## Finding the biaxial strain in the (0001) plane at which Zn3GeO4 (R3m) reaches a given in-plane stress

The question is at which biaxial strain in the (0001) plane the in-plane stress of Zn3GeO4 (R3m) reaches 0.94 GPa, within 0.20 GPa. I answered it with rev-vdW-DF2 calculations in Quantum ESPRESSO 7.5. The setup allows runs at -1, -0.5, +0.5 and +1 % and at no other settings.

I started at +1 %, which gives 1.88 GPa. The value so far is too high. Since more stretching needs more tensile stress, the next run was +0.5 %, which gave 0.92 GPa. This meets the target of 0.94 GPa within the tolerance, and the search stops after two runs.